We calculate the formation energy of 11 crystals that contain magnesium one after the other with PBEsol in Quantum ESPRESSO, until a value lies within 0.090 eV/atom of −1.044 eV/atom. The table below lists the mean nearest-neighbour distance of every candidate, taken from earlier calculations.

| candidate | structure | mean nearest-neighbour distance (Å) |
|---|---|---|
| Mg3Zn2O5 | Immm | 2.1041 |
| Mg2Zn2SeS3 | P3m1 | 2.3735 |
| Mg2GeSnSe6 | R3 | 2.5954 |
| Mg2AsI | R3m | 2.6089 |
| MgCdHgTe3 | P3m1 | 2.8033 |
| KMg2BO3F2 | R32 | 1.7624 |
| Mg2TiSiO6 | R3 | 1.8539 |
| Mg2TeSe | Cm | 2.6322 |
| Mg4Cd3O7 | Imm2 | 2.0217 |
| Mg2SiGeO6 | Cc | 1.7473 |
| Mg6Bi3Sb | Cm | 2.9176 |

For crystals that contain magnesium, earlier results indicate that the formation energy is mostly higher where the mean nearest-neighbour distance is larger. The choice of candidates follows this trend.

For Mg6Bi3Sb, the first candidate, the formation energy comes out at −0.272 eV/atom. To bring the value down, Mg2GeSnSe6 is chosen for its smaller mean nearest-neighbour distance of 2.5954 Å. It yields −0.578 eV/atom. From a straight line through the last two points, the target lies at a mean nearest-neighbour distance of about 2.1047 Å, so Mg3Zn2O5, the nearest remaining candidate at 2.1041 Å, is next and gives −2.219 eV/atom. Linear estimate from the last two results: a mean nearest-neighbour distance of about 2.4559 Å. Nearest remaining candidate: Mg2Zn2SeS3 (2.3735 Å). Result: −1.068 eV/atom. This crystal fits the requirement within the tolerance, which completes the search after four runs.